What we want is the strain along [0001] under uniaxial stress at which BaTiO3 (R3m) has a volume per atom of 13.156 Å³, give or take 0.020 Å³. To find it, we run PW91 calculations in VASP. Our options for the calculation are -4.5, -3, -1.5 and 0 %. Any answer has to be one of these.

Our first run is at 0 %, and it returns 13.475 Å³. Here is the reasoning. The value is too high, and stretching a crystal usually gives it more volume. Following that, we pick -1.5 % and get 13.315 Å³. Drawing a straight line through these two points, the target falls at roughly -3.0 %. We go to -3 %, the closest setting we can use, and get 13.159 Å³. So we are within the tolerance of the target and can stop here.